Searching crystals of space group Fm-3m for a given Young's modulus

I wanted to find, among 14 crystals of space group Fm-3m, one with a Young's modulus of 115.25 GPa give or take 10.00 GPa. Each candidate was calculated in turn with PBEsol in VASP.

Here is the mean nearest-neighbour distance for each candidate, taken from earlier calculations:

| candidate | mean nearest-neighbour distance (Å) |
|---|---|
| Na2PtH6 | 1.8482 |
| Ba2TiSnO6 | 2.1598 |
| Ba3Li | 3.9715 |
| K2TaVO6 | 2.0726 |
| Ca6SiSnO2 | 2.5575 |
| Rb2WCl6 | 2.6099 |
| Cu6AuPt | 2.6089 |
| Ba2SrSO6 | 2.0025 |
| Cs2TeBr6 | 2.9603 |
| K2TaSbO6 | 2.1520 |
| K2CaMgF6 | 2.2004 |
| Sr6GeO8 | 2.2675 |
| Cd6Mo | 2.9587 |
| TiCu3 | 2.5297 |

In earlier results for crystals of space group Fm-3m, the ones with a larger mean nearest-neighbour distance mostly had a lower Young's modulus, which is what I used here.

For Rb2WCl6, my first candidate, the Young's modulus is 19.79 GPa.

To bring the value up, K2TaVO6 is chosen for its smaller mean nearest-neighbour distance (2.0726 Å). Result: 283.16 GPa.

Linearly, the last two results point to a mean nearest-neighbour distance of about 2.4152 Å. The nearest remaining crystal is TiCu3 with 2.5297 Å. It comes out at 120.84 GPa.

That matches 115.25 GPa, so this is the crystal I was after, found in three runs.